### Phonon-limited hole mobility at 300 K normal to the strained plane of AlSb (zinc blende) as a function of biaxial strain in the (001) plane

For AlSb (zinc blende), the biaxial strain in the (001) plane is adjusted until the calculated phonon-limited hole mobility at 300 K normal to the strained plane lies within 100 cm²/(V s) of 465 cm²/(V s). All runs use PBEsol in Quantum ESPRESSO. For the mobility, the bands were fitted to HSE06 in VASP, and the electron–phonon couplings come from a GGA in Quantum ESPRESSO. Only the settings 0, +1.5, +3 and +4.5 % can be computed.

The search begins at +1.5 %, where the value obtained is 1216 cm²/(V s). This is too high. A single run does not show the direction of change, so a second run is made at 0 %, giving 464 cm²/(V s). The deviation from 465 cm²/(V s) is within the tolerance. The search is complete after two runs.